Determination of the biaxial strain in its plane that sets the band gap of HfIN (single layer)

Calculations with HSEsol in VASP determine which biaxial strain in its plane brings the band gap of HfIN (single layer) to 1.95 eV, within 0.02 eV. Before these calculations, all structures had been relaxed with PBEsol. For this search, runs are limited to -2, -1, 0, +1 and +2 %.

A first calculation at −1 % gives 1.69 eV. The value is too low. With a single run the direction is unknown, so a second run follows at 0 %, giving 1.77 eV. The last two runs define a straight line that meets the target at about +2.2 %. At +2 %, the nearest setting available, the result is 1.94 eV. The value is within the tolerance. The search ends.